**Controlling the lattice parameter b of Si4Ge3Sn3 (Cm) with the share of Sn replaced by Pb: a worked exercise**

Exercise: find the share of Sn replaced by Pb for which the lattice parameter b of Si4Ge3Sn3 (Cm) equals 4.2824 Å to within 0.0050 Å. We use PBE, as implemented in VASP. Only the settings 0, 33.3, 50, 83.3 and 100 % are available for the calculations.

A first calculation at 33.3 % yields 4.2321 Å. The result is below the target. To learn which way the value moves, we run at 0 %. This gives 4.2063 Å.

We draw a straight line through the last two results. It meets the target near 98 %. We run at 100 %, the closest setting, and get 4.3009 Å. A straight line through the last two runs reaches the target at about 80 %. The nearest available setting is 83.3 %. It gives 4.2822 Å. The result agrees with the target 4.2824 Å within the tolerance. We stop after four runs.